## Adjustment of pressure to set the mean nearest-neighbour distance of Cs3Sb (Fm-3m)

The pressure at which Cs3Sb (Fm-3m) has a mean nearest-neighbour distance of 3.8189 Å (tolerance 0.0080 Å) is determined from a series of PBEsol calculations with GPAW. Calculations are available only at 0, 0.5, 1, 1.5 and 2 GPa.

An initial calculation at 0 GPa gives 3.9120 Å.

The result is too high. The next setting, 1 GPa, was taken on the side indicated by the fact that pressure usually brings the atoms closer together. It gave 3.8210 Å.

The deviation from the target 3.8189 Å is within the tolerance, so the search stops here.